We now ask which of 10 crystals of space group Pm-3m that contain oxygen has a lattice parameter a of 4.436 Å, within 0.030 Å, calculating the lattice parameter a for one candidate at a time with SevenNet-l3i5 in SevenNet 0.13.0. The table below lists the mean atomic mass of every candidate, which is known in advance.

| candidate | mean atomic mass (u) |
|---|---|
| Ba3PbO | 127 |
| Fe3NiO4 | 36 |
| La3YO | 104 |
| Sr3SnO | 80 |
| Sr3PbO | 97 |
| Mg3FeO4 | 24 |
| Zr3VO8 | 38 |
| Ca3PbO | 69 |
| Ca3SnO | 51 |
| Mg3CdO4 | 31 |

For crystals of space group Pm-3m that contain oxygen, earlier results suggest that the mean atomic mass and the lattice parameter a tend to rise together: a higher mean atomic mass mostly comes with a larger lattice parameter a. This helps us choose among the candidates. Beginning with Ca3SnO, we find a lattice parameter a of 4.850 Å. This is too high, so a crystal with a lower mean atomic mass is chosen next: Mg3FeO4, with a mean atomic mass of 24 u. It gives 4.285 Å. The straight line through the two most recent results reaches the target at a mean atomic mass of about 31 u. Choosing the nearest remaining crystal, Mg3CdO4 with 31 u, we find 4.448 Å. Since this is within the tolerance of the target, this crystal is the one we were looking for.